# A search for a target minimum direct gap of ZrSi2PbO8 (Pmmm) by adjusting the pressure

At which pressure does the minimum direct gap of ZrSi2PbO8 (Pmmm) come to 0.31 eV, within 0.02 eV? This is answered with calculations using PBE in GPAW. The choice is limited to 0, 2.5, 5, 7.5 and 10 GPa, because runs were possible only at these settings.

At 10 GPa, the first calculation gives 0.65 eV.

With the first run at the limit of the range and its value too high, only the settings on the far side were left to try. 7.5 GPa came next and gave 0.57 eV.

The last two runs give a linear estimate of about -0.6 GPa. The nearest setting to this is 0 GPa, where the result is 0.32 eV.

The difference from the target is within the tolerance, and the search was complete after three runs.

The complete set of runs, in the order in which they were made, is shown in the table below.

| pressure (GPa) | minimum direct gap (eV) |
|---|---|
| 10 | 0.65 |
| 7.5 | 0.57 |
| 0 | 0.32 |